# Which biaxial strain in the (001) plane brings Si3Ge3N8 (Imm2) to the wanted volume per atom?

The task is to find the biaxial strain in the (001) plane that brings the volume per atom of Si3Ge3N8 (Imm2) to 9.12 Å³, within 0.02 Å³. Calculations with PET-OMat-S+D3(BJ) in UPET 0.3.1 answer it. At present the workflow accepts just the settings 0, +1, +2 and +3 %.

At +2 %, the first calculation yields 9.35 Å³. The result so far is too high. Since stretching a crystal usually gives it more volume, the search moves to 0 %, which gives 9.11 Å³. We meet the target of 9.12 Å³ at 0 %, with 9.11 Å³. This takes two runs altogether. An interpolation between the runs puts the exact value of 9.12 Å³ at about +0.08 %.